Finding the pressure that gives TaS2 (R-3m) the wanted extinction coefficient at 589 nm

The question was at which pressure the extinction coefficient at 589 nm of TaS2 (R-3m) reached 1.661, within 0.010. I answered it with calculations using rev-vdW-DF2 in VASP 6.6.1. The calculations could only be run at 0, 2, 4 and 6 GPa.

I started at 0 GPa, which gave 1.561.

The result from the first run, made at an end setting, was too low. Because no setting existed past that end, the search could only continue in one direction, and 2 GPa gave 1.662.

Since that was close enough to 1.661, no further runs were needed.

If one interpolates between the runs, 1.661 exactly would fall at about 1.98 GPa.